We are looking for a crystal with a volume per atom of 13.83 Å³, within 0.20 Å³, among 12 crystals that contain iron. The volume per atom of each candidate is calculated with PBE+U in VASP, one by one.

What we already know is the mean atomic mass of each crystal:

```json
[
  {"candidate": "VFe2O5 (Cmcm)", "mean atomic mass (u)": 30.33},
  {"candidate": "ScFe7O12 (Cm)", "mean atomic mass (u)": 31.39},
  {"candidate": "Zn2CrFeO5 (P6_3/mmc)", "mean atomic mass (u)": 35.40},
  {"candidate": "Fe2CoBiO6 (P2_1/c)", "mean atomic mass (u)": 47.56},
  {"candidate": "Rb2Fe2Ge2O7 (Cm)", "mean atomic mass (u)": 41.53},
  {"candidate": "BaFe2N2O8 (P1)", "mean atomic mass (u)": 31.16},
  {"candidate": "Sr2FeBiO6 (I4/mmm)", "mean atomic mass (u)": 53.61},
  {"candidate": "Fe2Ag2B2O7 (Cc)", "mean atomic mass (u)": 35.46},
  {"candidate": "SrLuFe2O5 (Pmma)", "mean atomic mass (u)": 50.47},
  {"candidate": "KBaFeO3 (Cmce)", "mean atomic mass (u)": 46.71},
  {"candidate": "Li4Ti5Fe3O16 (Cm)", "mean atomic mass (u)": 24.66},
  {"candidate": "MgGaFeO4 (Ccc2)", "mean atomic mass (u)": 30.55}
]
```

Earlier results for crystals that contain iron offer a useful guide: those with a higher mean atomic mass mostly have a larger volume per atom as well.

The first candidate is KBaFeO3, with a volume per atom of 18.52 Å³. The value lies above the target. A crystal with a lower mean atomic mass should help, so Li4Ti5Fe3O16 (24.66 u) is next, giving 10.57 Å³. The last two results, joined by a straight line, reach the target at a mean atomic mass of about 33.70 u. Among the remaining crystals, Zn2CrFeO5 is nearest with 35.40 u, giving 11.61 Å³. Since the value falls short, we look for a higher mean atomic mass and choose Rb2Fe2Ge2O7, with 41.53 u. Its result is 13.67 Å³. This crystal fits the target of 13.83 Å³, and the search ends here.